Among 8 crystals of space group Pmmn that contain oxygen, which reaches a band gap of 2.1 eV to within 0.1 eV? Calculations with CP2K at the PBE level, one crystal at a time, decide it. Prior to these runs, each structure was relaxed with PBEsol. The mean atomic mass is already known for all candidates:

```
candidate	mean atomic mass (u)
Nb2O5	37.97
KV2O5	27.62
Ta3AgO8	64.89
NaV2O5	25.61
LiTa3O8	56.48
LiV2O5	23.60
Ta3CuO8	61.20
RbV2O5	33.42
```

The choice is guided by earlier results for crystals of space group Pmmn that contain oxygen: where the mean atomic mass is higher, the band gap is mostly larger.

1. The search begins with LiV2O5, at 0.2 eV.
2. Since the value is too low, we pick LiTa3O8 with its higher mean atomic mass (56.48 u) and obtain 3.1 eV.
3. Above the target, hence Nb2O5 next, whose mean atomic mass of 37.97 u is lower. Result: 2.1 eV.

This lies close enough to the target of 2.1 eV, which makes this crystal the answer.